We have 9 crystals that contain bismuth and want one whose effective hole mass is 1.219 mₑ, give or take 0.030 mₑ. The effective hole mass is calculated with PBEsol in VASP 6.6.1, one candidate at a time. From previous calculations we know the minimum direct gap for every candidate. Here they are:

```
candidate   structure  minimum direct gap (eV)
CsNb2BiO7      P4/mmm                     1.98
Bi2SeO2        I4/mmm                     1.44
LiV4BiO12         P-1                     1.51
AlGaBi2O6          R3                     3.11
Sc2BiBrO4      P4/mmm                     2.35
Ga2BiSe4       P4/nnc                     1.92
SrTiBi2O6         R32                     0.63
Rb2TlBiCl6      Fm-3m                     1.73
AlGaBi2O6       P-6m2                     1.60
```

We lean on earlier results for crystals that contain bismuth, in which a larger minimum direct gap mostly goes together with a larger effective hole mass. First up is AlGaBi2O6 (R3), with an effective hole mass of 1.676 mₑ. That is too high, so we moved to a crystal with a smaller minimum direct gap: Sc2BiBrO4, at 2.35 eV. It gives 1.228 mₑ. This crystal meets the target of 1.219 mₑ, which completes the search.